The target is a maximum zone-centre phonon frequency without LO shift of 1205.8 cm⁻¹, with a tolerance of 10.0 cm⁻¹. There are 11 crystals of space group P3m1 to choose from. We calculate them one at a time, with SevenNet-0 in SevenNet. The mean atomic mass does not need to be calculated. The table below gives it for every candidate.

\begin{tabular}{lr}
\hline
candidate & mean atomic mass (u) \\
\hline
BaSnCO & 71.0 \\
MgHgNF & 64.5 \\
AlInB2N4 & 27.4 \\
ZrHfTaN3 & 82.1 \\
TiWC & 81.2 \\
CrMoN2 & 44.0 \\
Al2PN & 24.7 \\
Ti2AlCu & 46.6 \\
ZrHfTiN3 & 59.9 \\
SiGe4Pb3 & 117.5 \\
Ge11C & 67.6 \\
\hline
\end{tabular}

For crystals of space group P3m1, a higher mean atomic mass mostly goes with a lower maximum zone-centre phonon frequency without LO shift. Earlier results show this. It helps us pick the next candidate.

1. We start with Ge11C. The calculation gives 537.3 cm⁻¹.
2. The result is below what we want. We turn to AlInB2N4, which has a lower mean atomic mass of 27.4 u. Its calculation gives 1203.2 cm⁻¹.

Here we have found the crystal we were looking for. No more candidates need checking.